The aim was to find the biaxial strain in the (0001) plane at which Zn7CdTe8 (R3m) has a density of 5.29 g/cm³, to within 0.01 g/cm³, using PBE calculations in VASP. Calculations are available only at -1, 0, +1 and +2 %, so the answer is limited to these settings.

The first run, at 0 %, gives 5.45 g/cm³. Given that stretching a crystal usually lowers its density, a value that is too high points toward +2 %, and the run there gave 5.29 g/cm³. This is within the tolerance, which ends the search after two runs.